Identification of a crystal with a specified electron affinity among films with (110) faces

Which of 14 films with (110) faces has an electron affinity of 4.77 eV, within 0.20 eV? Candidates were calculated one at a time using PBE+D3(BJ) in GPAW 26.7.0. The crystal structures had been relaxed with PBEsol beforehand. The table below records the band gap of each candidate, as obtained in earlier calculations.

```
candidate     crystal structure    film  band gap (eV)
GaCuSe2(110)              I-42d   7.9 Å           1.16
CsCl(110)             CsCl type  23.0 Å           4.51
SiO2(110)                C222_1   4.3 Å           5.51
Mg2Si(110)         antifluorite  11.2 Å           0.16
K2SiF6(110)               Fm-3m  11.5 Å           6.89
InP(110)            zinc blende  12.5 Å           1.13
BeSe(110)           zinc blende  10.9 Å           2.33
GaSb(110)           zinc blende  13.0 Å           0.44
AlSb(110)           zinc blende   4.4 Å           1.43
ZnS(110)            zinc blende   3.8 Å           3.11
KF(110)               rock salt  11.3 Å           4.70
Zn2GeO4(110)              I-42d  12.6 Å           2.06
AlP(110)            zinc blende  13.6 Å           1.04
GeO2(110)                rutile  12.5 Å           1.38
```

Earlier results for films with (110) faces showed that those with a larger band gap mostly had a smaller electron affinity. This trend was used to choose the next candidate. Run one was done for BeSe(110) and gave 3.59 eV. With the result too low, the search moved to a smaller band gap: AlP(110) (1.04 eV), which gave 4.68 eV. This crystal matched the requirement, and the search ended after two runs.